Here we search among 11 crystals that contain aluminium for a crystal with a formation energy of -0.193 eV/atom, give or take 0.020 eV/atom. Each candidate is calculated separately with PET-OMAD-S in UPET.

The table below lists the mean nearest-neighbour distance of all candidates, taken from calculations done earlier.

```
candidate   structure  mean nearest-neighbour distance (Å)
Al3SbAs2           Cm                                 2.49
Al2GaPN2         P3m1                                 1.99
NbAlRh2        P4/mmm                                 2.61
Al2GaInN4        Pmm2                                 1.94
Al3InSb4        P-43m                                 2.69
KNaAl2Ge2        P4mm                                 2.81
AlGa2SbAs2     Pmn2_1                                 2.48
Al4Ru3Os        Im-3m                                 2.58
Al2Ga2SbN3         Pm                                 1.97
Al3Ag3AuSb       Pmm2                                 2.69
SrAl2Ga2         Imm2                                 2.72
```

A helpful pattern comes from earlier results for crystals that contain aluminium: when the mean nearest-neighbour distance is larger, the formation energy is mostly higher too. We use this to decide where to look.

For Al2Ga2SbN3, the first candidate, the result is -0.476 eV/atom. The result is too low. Following our rule, we turn to Al3SbAs2, which has a larger mean nearest-neighbour distance of 2.49 Å, and obtain -0.299 eV/atom. From a linear estimate based on the last two results, the target lies at a mean nearest-neighbour distance of about 2.80 Å. Among those left, KNaAl2Ge2 is nearest (2.81 Å) and gives -0.198 eV/atom. So this is the crystal we were looking for, with a result close enough to -0.193 eV/atom. The search took three runs.